The aim is to find, among 9 crystals that contain copper, one with a net spin moment per atom of 0.6 μB within 0.1 μB. Candidates are calculated one by one using PBE in VASP.

The mean nearest-neighbour distance of each candidate is known from earlier calculations and is listed below.

```
candidate,structure,mean nearest-neighbour distance (Å)
MnCu2SnSe4,Pmm2,2.4648
Fe2Ni4CuPt,P2/m,2.5137
Ni2CuO4,spinel,1.9504
AlGa2InCu2O8,Pm,1.9497
AlCo2Cu,P4/mmm,2.4629
CuSO4,F-43m,1.5548
FeCu,I4_1/amd,2.5357
BaCuB2O5,C2,1.5868
CoNiCuPt,P4mm,2.5450
```

Earlier results for crystals that contain copper show that those with a larger mean nearest-neighbour distance mostly have a larger net spin moment per atom, and this guides the choice of the next candidate.

1. For the first candidate, Fe2Ni4CuPt, the result is 1.1 μB.
2. The result lies above the target. We therefore move to a smaller mean nearest-neighbour distance and try Ni2CuO4 (1.9504 Å), which gives 0.1 μB.
3. The result lies below the target. We therefore move to a larger mean nearest-neighbour distance and try AlCo2Cu (2.4629 Å), which gives 0.3 μB.
4. The last result is short of the target, so the search moves to MnCu2SnSe4, which has a larger mean nearest-neighbour distance (2.4648 Å). It returns 0.6 μB.

This is the crystal the search was looking for, so it ends here.